### NaAg3I4 (P-43m): finding the biaxial strain in the (001) plane that gives the wanted in-plane stress

Using GFN1-xTB in tblite 0.8.0, I searched for the biaxial strain in the (001) plane at which NaAg3I4 (P-43m) has an in-plane stress of -0.344 GPa, to within 0.030 GPa. The available runs cover -1.5, -0.75, +0.75 and +1.5 % and nothing in between.

The run at -0.75 % comes out at -0.173 GPa.

With the value too high, I used what is known from physics: more stretching needs more tensile stress. That pointed me to -1.5 %, and the run gave -0.353 GPa. This lies close enough to the target of -0.344 GPa, and I stopped after two runs.